Searching among crystals that contain cobalt for a given formation energy

The search concerns 11 crystals that contain cobalt, and the goal is a formation energy of -1.009 eV/atom, within 0.030 eV/atom. With PBEsol in the unnamed code, the candidates are calculated one at a time.

As a starting point, the mean nearest-neighbour distance of each candidate is taken from earlier calculations and shown in the table.

| candidate | mean nearest-neighbour distance (Å) |
|---|---|
| InFeCo2 (Heusler) | 2.548 |
| NbCo2 (cubic Laves) | 2.485 |
| Fe3CoNi3 (Imm2) | 2.458 |
| Nb3Co (Pm-3n) | 2.583 |
| CoNi3Ag4 (R3m) | 2.603 |
| CoNiSiGe (P2_1/m) | 2.280 |
| Mn2CoIrGe2 (P-6m2) | 2.426 |
| CoPt3Si2Ge2 (Pm) | 2.393 |
| ZnCoGe2S4 (P4/mmm) | 2.283 |
| Co3Ni3Pd4 (Cm) | 2.479 |
| ZnCoO2 (P-4m2) | 1.944 |

In the search that follows, one guide is the trend seen earlier for crystals that contain cobalt: where the mean nearest-neighbour distance is larger, the formation energy is mostly higher as well. We begin with Co3Ni3Pd4, which gives 0.062 eV/atom. This is too high, so a crystal with a smaller mean nearest-neighbour distance comes next: ZnCoO2, with 1.944 Å. It gives -1.003 eV/atom. Since this falls within the tolerance, the search is complete and this crystal is the answer.